We search among 12 films that contain oxygen for one with an ionisation energy of 5.91 eV within 0.10 eV, computing one candidate after the other with PBEsol in Quantum ESPRESSO 7.5.

Earlier calculations give the mean nearest-neighbour distance of each candidate, as the following table lists.

| candidate | crystal structure | film | mean nearest-neighbour distance (Å) |
|---|---|---|---|
| Y6Sc3Al3Se4O14(11-20) | – | 8 Å, Se at the surface | 2.0458 |
| BaSrHf2O6(100) | I-42m | 11.6 Å | 2.1313 |
| HfTiO4(100) | C2/m | 5.1 Å | 1.9394 |
| V2O5(010) | Pmmn | 17.3 Å | 1.6881 |
| La3YO6(11-20) | P3m1 | 7.7 Å | 2.2506 |
| TiO2(001) | rutile | 4.4 Å | 1.8640 |
| Ba2ZrO4(001) | I4/mmm | 20.2 Å | 2.2607 |
| CaCdS2O8(010) | Amm2 | 3.5 Å | 1.6295 |
| CO2(100) | P4_12_12 | 8.1 Å | 1.3073 |
| LiGaO2(100) | Pna2_1 | 13.5 Å | 1.8368 |
| SrCaTi2O6(100) | I-42m | 8.1 Å | 1.9800 |
| NaVO3(001) | C2/c | 5.5 Å | 1.7951 |

Earlier results for films that contain oxygen show that those with a larger mean nearest-neighbour distance mostly have a lower ionisation energy. We use this to guide the choice. SrCaTi2O6(100) comes first. Its ionisation energy is 6.21 eV. Too high, so we turn to a larger mean nearest-neighbour distance and pick Y6Sc3Al3Se4O14(11-20) (2.0458 Å). The result is 6.74 eV. The result for Y6Sc3Al3Se4O14(11-20) moves away from the target, against the rule of thumb, so the mean nearest-neighbour distance is not all that counts. The search continues. Since the value is too high, we choose La3YO6(11-20), with a larger mean nearest-neighbour distance of 2.2506 Å, and obtain 4.12 eV. A straight line through the last two results places the target at a mean nearest-neighbour distance of about 2.1107 Å. Among the remaining candidates, BaSrHf2O6(100) comes nearest, with 2.1313 Å, and gives 5.86 eV. This meets the target 5.91 eV, so this crystal is the one we look for. The search ends after four runs.